I search 13 crystals of space group P-3m1 for an effective electron mass of 3.590 mₑ, allowing 0.010 mₑ. One candidate at a time, I compute the effective electron mass with PBEsol in SIESTA 5.4.2.

From earlier calculations, the candidates have the following band gaps.

```
candidate     band gap (eV)
Mg2PbS3                 1.3
CaAg2S2                 0.9
Cs3As2Cl9               2.3
CaMg2As2                1.2
Sc2GaInO6               2.1
Rb4TiPtF12              2.7
SrAg2Te2                1.0
Ba2NaLiPd2H6            1.3
Al2GaInO6               2.5
Mg3Te2Se                0.5
SrAg2S2                 0.9
SrAg2Se2                0.6
CdPb2SeS2               0.6
```

In earlier results for crystals of space group P-3m1, the effective electron mass is mostly larger when the band gap is larger. This tells me which candidate to try.

I start with CaAg2S2, whose effective electron mass comes out as 0.161 mₑ. The result is below the target. Next I try Rb4TiPtF12, whose band gap is larger (2.7 eV), and obtain 3.590 mₑ. That is within tolerance: 3.590 mₑ for Rb4TiPtF12. I made two runs to get here.